The task is to find the biaxial strain in the (11-20) plane at which Ga2TeSe (R-3m) has a mean nearest-neighbour distance of 2.721 Å, within 0.003 Å. The calculations are carried out with PBEsol in VASP. The runs are restricted to -2, -1, 0, +1 and +2 %, and no other settings can be used.

Starting at 0 %, we obtain 2.782 Å. Our value is too high. It is known that stretching a crystal usually moves its atoms apart, so the search continues with -2 %. This gives 2.722 Å. The target of 2.721 Å is met within the tolerance, and the search ends here.